Which of 10 crystals of space group F-43m had a formation energy of −2.350 eV/atom, within 0.100 eV/atom? To find out, we calculated the formation energy of one candidate at a time, using r2SCAN in the unnamed plane-wave code. We began by looking up the mean nearest-neighbour distance of each candidate, which earlier calculations had already provided. These values are collected here.

```
candidate    mean nearest-neighbour distance (Å)
BaSrZrNbO6                                2.2090
LiMgAuSn                                  2.8690
Fe2CoPb                                   2.6430
NbNiWMo                                   2.6955
TiCu4Pt                                   2.5106
Ta4FeTe4Se4                               2.5491
Li2ZnAl                                   2.6741
ZrTiIrMo                                  2.7765
MnCoIrGe                                  2.5650
Ta4AlTe4Se4                               2.5571
```

We used a trend seen in earlier results for crystals of space group F-43m: those with a larger mean nearest-neighbour distance mostly had a higher formation energy. This guided which candidate we picked.

1. As the first candidate we took Fe2CoPb. The result was 0.380 eV/atom.
2. The result was above the target. We therefore picked BaSrZrNbO6, with a smaller mean nearest-neighbour distance of 2.2090 Å, and got −3.316 eV/atom.
3. This was too low, so next we chose a crystal with a larger mean nearest-neighbour distance: TiCu4Pt, whose mean nearest-neighbour distance is 2.5106 Å. It gave −0.305 eV/atom.

At this point the search stopped without a match. Based on the results so far and the rule that guided the search, the crystal we wanted should have had a mean nearest-neighbour distance between 2.2090 Å and 2.5106 Å, but none of the untried candidates fell in that range. The closest result came from BaSrZrNbO6, with −3.316 eV/atom.